The target is a longitudinal speed of sound of 4.0 km/s, within 0.1 km/s, among 8 crystals that contain sulfur. We evaluate the candidates singly with PBE in VASP. Previous calculations supply the volume per atom for each candidate, listed here.

| candidate | structure | volume per atom (Å³) |
|---|---|---|
| Mg4TeSeS2 | P3m1 | 26.552 |
| La2Se2S | P-6m2 | 35.112 |
| NaAsSeS | R3m | 22.069 |
| CdS | zinc blende | 26.094 |
| GeS | R3m | 20.992 |
| Al2CuAgS4 | I-4 | 20.145 |
| Cd4TeSe2S | Cm | 30.377 |
| K8SeS3 | Pm-3m | 35.696 |

The search draws on earlier results for crystals that contain sulfur, in which the longitudinal speed of sound is mostly lower where the volume per atom is larger.

The search starts with NaAsSeS and yields 4.5 km/s.

Too high. The next candidate, Mg4TeSeS2, has a larger volume per atom (26.552 Å³) and yields 4.8 km/s.

With Mg4TeSeS2, the value moves away from the target despite the rule of thumb. The volume per atom is thus not the only factor, and we go on. Since the value lies above the target, we choose a larger volume per atom and calculate K8SeS3 (35.696 Å³), which gives 4.0 km/s.

This crystal is the one the search looks for, so it ends here.